The task is to find a biaxial strain in the (100) plane for Mg2ZnCdO4 (P4/mmm). At that biaxial strain in the (100) plane, the maximum zone-centre phonon frequency without LO shift should be 547.7 cm⁻¹, within 2.0 cm⁻¹. Calculations with PBE in Quantum ESPRESSO 7.5 answer this. The settings at which a calculation may be performed are restricted to -1.5, -1, -0.5 and 0 %.

The search begins at 0 %. There the value is 535.5 cm⁻¹. An end setting was tried first, and the value was too low. The remaining settings all lie on one side of it. Next comes -1 %, which gives 560.5 cm⁻¹. Draw a straight line through the last two results. It meets the target near -0.49 %. The closest setting is -0.5 %, which gives 547.7 cm⁻¹. The target is met within the tolerance. That ends the search after three runs.